Finding the share of F replaced by Cl that gives LiF (rock salt) the wanted volume per atom

We seek the share of F replaced by Cl at which LiF (rock salt) attains a volume per atom of 16.4 Å³ to within 0.4 Å³, determining it through PET-OMAD-S calculations in UPET 0.3.1. Only the settings 0, 25, 50, 75 and 100 % are accessible to the calculations, which restricts the comparison to these points.

The opening run is made at 50 % and returns 12.7 Å³. Being too low, the value calls for a second run to find the direction, and at 25 % this yields 10.6 Å³.

The last two results, joined by a straight line, point to a setting of about 94 %. The nearest one, 100 %, gives 16.2 Å³. The result is therefore close enough to the target, and the search concluded after three runs.

The following table gathers all of the runs just described, kept in their original sequence.

```
share replaced (%)  volume per atom (Å³)
50                                  12.7
25                                  10.6
100                                 16.2
```